The aim is to find the thickness of a film with (010) faces that brings the ionisation energy of Cd3HgSe2S2 (Cm) to 5.71 eV, to within 0.01 eV. Each run is a calculation with PBE+D3 in CP2K. Structural relaxation was done beforehand with PBE, a different method from that of the calculations themselves. Calculations are available only at 4.3, 6.5, 8.6 and 10.8 Å.

A first run at 6.5 Å yields 5.84 eV.

Too high so far. A second run at 10.8 Å is needed to see which way to go, and it gives 5.71 eV.

That is close enough to the target of 5.71 eV, and the search stops here.